# Choice of the thickness of a film with (11-20) faces for a prescribed surface energy of Al2TeC (R3m)

Calculations with SevenNet-l3i5 (SevenNet 0.13.0) are used to find the thickness of a film with (11-20) faces that brings the surface energy of Al2TeC (R3m) to 0.51 J/m², within 0.01 J/m². Calculations are available only at the following settings: 5.4, 7.2, 9 and 10.8 Å.

At 10.8 Å, the initial calculation yields 0.46 J/m².
An extreme setting was tried first. Its result was too low, which leaves only the settings on one side of it. Of these, 9 Å is run next and gives 0.51 J/m².
As this is within tolerance of the target value, no further runs are needed.